Using PBEsol in VASP 6.6.1, we look for the pressure at which the mean nearest-neighbour distance of Sr2HfTiO6 (P4/mmm) equals 2.110 Å to within 0.002 Å. The choice is limited to 0, 3, 6 and 12 GPa. Runs at other settings are not possible.

We start at 0 GPa and obtain 2.130 Å. The result so far is too high, and pressure usually brings the atoms closer together. On that basis the search continues with 3 GPa, which returns 2.119 Å. Drawing a straight line through the last two results, we expect the target at about 5.5 GPa. The nearest setting we can use is 6 GPa, and it gives 2.109 Å. The result lies within the tolerance, which completes the search after three runs.

All runs from this section are summarised below, listed in the order in which they were done.

```
pressure (GPa)  mean nearest-neighbour distance (Å)
0                                             2.130
3                                             2.119
6                                             2.109
```